### Searching crystals of four elements for a target minimum direct gap

Among 10 crystals of four elements, we seek one with a minimum direct gap of 3.0 eV, allowing a deviation of 0.1 eV. Each candidate is calculated separately with RPBE, using SIESTA. The calculations start from crystal structures that had previously been relaxed with PBE.

The following table lists the candidates together with their mean atomic masses, which were available beforehand.

```
candidate            mean atomic mass (u)
Cd2HgSeS2 (P3m1)                    94.75
Mg2ZnHgTe4 (R3m)                   103.12
Sr2ZrSnO6 (I4/m)                    48.12
La2TaAlO7 (Cmmm)                    54.34
ZrHfTi2O8 (Pm)                      41.12
Al3Ga2BN6 (P3m1)                    26.27
Ba2SrSn3O9 (P4/mmm)                 57.49
AlAuAsI (R3m)                      106.44
ZrHfSi2O8 (Pm)                      37.82
ScNbGe2O6 (Amm2)                    37.91
```

Since earlier results for crystals of four elements show that those with a higher mean atomic mass mostly have a smaller minimum direct gap, the mean atomic mass served as a guide in choosing the next candidate.

1. A first calculation, for ZrHfTi2O8, returns 2.8 eV.
2. To bring the value up, the search turns to ZrHfSi2O8, which has a lower mean atomic mass of 37.82 u. Its result is 4.2 eV.
3. The result is too high. A crystal with a higher mean atomic mass is chosen next, namely ScNbGe2O6, with 37.91 u, and the calculation gives 2.9 eV.

That result matches the target of 3.0 eV, so this crystal is the one that was sought.